This entry looks for the pressure at which Nb (bcc) has a lattice parameter a of 3.242 Å, within 0.003 Å. The runs use PBEsol in the unnamed plane-wave code. Calculations can be run at 0, 3, 6 and 12 GPa and at no other settings.

The first calculation is done at 0 GPa. It gives 3.274 Å. So far the result is too high. Since pressure usually shortens the lattice parameters, the search moves to 3 GPa. The value there is 3.257 Å. A straight line through the last two runs reaches the target at about 5.6 GPa. The nearest available setting is 6 GPa. It gives 3.241 Å. This is within tolerance. The search ends at 6 GPa, with 3.241 Å, after three runs.

Each run from the text above appears in the following table. Rows follow the order of the runs.

```
pressure (GPa)  a (Å)
0               3.274
3               3.257
6               3.241
```